This section follows a search through 13 crystals of space group I-4 for a band gap of 3.990 eV, with a tolerance of 0.100 eV, where each candidate was calculated in turn with r2SCAN in VASP. The geometries were taken from an earlier relaxation with PBE.

Known values of the mean atomic mass for all candidates are collected in the following table.

| candidate | mean atomic mass (u) |
|---|---|
| Mg4NbAlO8 | 24.65 |
| Ga2CdS4 | 54.30 |
| ZrHfTi2O8 | 41.12 |
| ZrHfSiGeO8 | 41.54 |
| SrCaW2O8 | 51.95 |
| ScZrTiTaO8 | 41.08 |
| ZrHfGeSnO8 | 49.09 |
| InAgW2O8 | 59.86 |
| LiZrHfBiO6 | 58.16 |
| Ca2WMoO8 | 40.66 |
| CrAgMoBiO8 | 49.40 |
| ScTi2TaO8 | 37.47 |
| AgGe2BiP4 | 73.25 |

Among crystals of space group I-4, a higher mean atomic mass has mostly gone along with a smaller band gap in earlier results, which served as a guide in this search. LiZrHfBiO6 is taken first, and its band gap comes to 2.619 eV. The value is too low, which points to a crystal with a lower mean atomic mass, and ZrHfGeSnO8, whose mean atomic mass is 49.09 u, yields 3.918 eV. That matches 3.990 eV within the tolerance, so this crystal is the one being looked for.